Elastic constant C11 across crystals that contain iron and choice of a crystal with the wanted value

The aim is to identify, among 12 crystals that contain iron, one with an elastic constant C11 of 420.3 GPa (within 20.0 GPa), calculating candidates one after another with PBEsol in GPAW 26.7.0.

Earlier calculations provide the mean nearest-neighbour distance of each candidate, as given in the table below.

\begin{tabular}{lrr}
\hline
candidate & structure & mean nearest-neighbour distance (Å) \\
\hline
VAlFe2 & Heusler & 2.45 \\
NbFeSb & half-Heusler & 2.55 \\
FeCoPt2 & Heusler & 2.59 \\
RbZrFeAs2 & I-4m2 & 2.79 \\
AlFe3 & Cu3Au type & 2.56 \\
InFe3C & Pm-3m & 2.07 \\
GaFe3C & Pm-3m & 2.02 \\
Fe3Si & Cu3Au type & 2.50 \\
AlFe3C & Pm-3m & 2.02 \\
Fe3Sn & Fm-3m & 2.57 \\
FeB2 & P6/mmm & 1.90 \\
FeRu2Sn & Heusler & 2.66 \\
\hline
\end{tabular}

For crystals that contain iron, earlier results indicate that the elastic constant C11 is mostly lower where the mean nearest-neighbour distance is larger. This relation was used to choose candidates.

To begin, FeRu2Sn is taken, giving an elastic constant C11 of 318.7 GPa. Since the value is below the target, the next choice is VAlFe2, whose mean nearest-neighbour distance is smaller at 2.45 Å. The result is 436.8 GPa. This crystal is therefore the one sought, and the search ends here.